This experiment searches 13 films with (100) faces for an electron affinity of 1.788 eV, with a tolerance of 0.100 eV. The electron affinity of each candidate is obtained separately with HSE06@PBE in GPAW. No relaxation was performed at this stage. The structures had already been relaxed with r2SCAN. The table below lists the band gap of each candidate, taken from earlier calculations.

```
candidate        crystal structure              film  band gap (eV)
SiGe3(100)                    C2/m  13.0 Å, H-capped            1.4
AlInTl2Se4(100)              I-42m             4.0 Å            1.7
YOF(100)                    P4/nmm             9.5 Å            5.1
GaAlN2(100)                 Pca2_1            10.9 Å            3.4
AlGa2As3(100)                 Imm2            10.0 Å            1.4
Li2GeO3(100)                Cmc2_1             4.8 Å            5.5
BaH2(100)                     Pnma             6.6 Å            3.6
CsAuO(100)                    Cmcm            11.6 Å            2.2
BaSrF4(100)                 P4/nmm             6.3 Å            7.1
MgHg2Te3(100)                I-4m2             9.2 Å            1.7
CdHgS2(100)                 Pmn2_1             4.2 Å            2.8
RbO(100)                      Immm             6.2 Å            2.3
CsCSN(100)                    Pnma             4.1 Å            5.2
```

For films with (100) faces, previous results show that the electron affinity is mostly smaller where the band gap is larger. The next candidate is chosen with this in mind.

AlInTl2Se4(100) is calculated first, giving an electron affinity of 4.412 eV. Above target. Next: Li2GeO3(100), larger band gap (5.5 eV). Result: 1.825 eV. That identifies the crystal in question, and the search stops here.